At which strain along [001] under uniaxial stress does the density of HfCrCuSe4 (P2/m) reach 7.482 g/cm³, within 0.007 g/cm³? PBEsol calculations in VASP answer this. Calculations are available only at -2, -1, 0, +1 and +2 %.

The first run, at -1 %, gives 7.463 g/cm³.

It is known that stretching a crystal usually lowers its density. The value so far is too low, so the search continues with -2 %, which yields 7.497 g/cm³.

The settings -2 % and -1 % are neighbours, and the target of 7.482 g/cm³ falls between their results. Neither is within tolerance. The best available is -2 %, with 7.497 g/cm³. Interpolation between the two suggests about -1.6 %.